The aim is to find the pressure giving Sr2ZnWO6 (Fm-3m) a volume per atom of 12.20 Å³, accurate to 0.03 Å³. Each run is an r2SCAN+rVV10 calculation in VASP. The set of possible runs is fixed: 0, 2, 4 and 8 GPa.

We start at 0 GPa, which gives 12.52 Å³. So far the result is too high, and we know that pressure lowers the volume per atom. That points to 4 GPa as the next setting. It gives 12.22 Å³. That is close enough to the target of 12.20 Å³, and the search stops after two runs.